# Search among crystals that contain sulfur for a target band gap

This search covers 9 crystals that contain sulfur. The target is a band gap of 0.6 eV, within 0.1 eV, calculated with r2SCAN in GPAW 26.7.0 for one candidate at a time.

For all candidates the mean atomic mass is known in advance, as listed here.

```json
[
  {"candidate": "PbS (Cmcm)", "mean atomic mass (u)": 119.6},
  {"candidate": "ZrSeS (P3m1)", "mean atomic mass (u)": 67.4},
  {"candidate": "MoSeS (P-3m1)", "mean atomic mass (u)": 69.0},
  {"candidate": "PtS (P4_2/mmc)", "mean atomic mass (u)": 113.6},
  {"candidate": "TiS2 (CdI2 type)", "mean atomic mass (u)": 37.3},
  {"candidate": "ZrS2 (CdI2 type)", "mean atomic mass (u)": 51.8},
  {"candidate": "Na2S (antifluorite)", "mean atomic mass (u)": 26.0},
  {"candidate": "K2S (antifluorite)", "mean atomic mass (u)": 36.8},
  {"candidate": "MgS (wurtzite)", "mean atomic mass (u)": 28.2}
]
```

For crystals that contain sulfur, previous results indicate that the band gap is mostly smaller where the mean atomic mass is higher. Candidates are chosen accordingly.

Starting with K2S, the result is 2.8 eV. This is too high, so a crystal with a higher mean atomic mass is taken next: PtS, whose mean atomic mass is 113.6 u. It gives 0.7 eV. This matches the target of 0.6 eV within the tolerance, so the search is complete.